Calculations with VASP at the PBE+D3(BJ) level are used to find the strain along [0001] under uniaxial stress at which Mo2TeSe3 (P3m1) has a uniaxial stress of -1.153 GPa ± 0.100 GPa. The data set contains runs at -1.5, -0.75, +0.75 and +1.5 % and at no other settings.

At +0.75 %, the first calculation yields 0.489 GPa. -0.75 % is chosen next. The value so far is too high, and more stretching needs more tensile stress. The run with -0.75 % gives -0.497 GPa. Fitting a straight line to the last two results puts the target near -1.75 %. The run at -1.5 %, the closest available setting, gives -1.091 GPa. This is within the tolerance, and the search ends.